## A search over the pressure for a desired volume per atom in CdTe (zinc blende)

For CdTe (zinc blende), the pressure is to be found at which the volume per atom equals 34.048 Å³ within 0.200 Å³. To this end, a series of calculations is performed in GPAW with PBE. Runs were possible at 0, 1, 2 and 4 GPa only, and the discussion below is confined to these settings.

As a starting point, the calculation at 1 GPa gives 34.985 Å³.

At 2 GPa, the calculation gives 34.162 Å³. This setting was selected because the preceding value was too high and because pressure lowers the volume per atom. This lies within the tolerance, and the search therefore ends after two runs.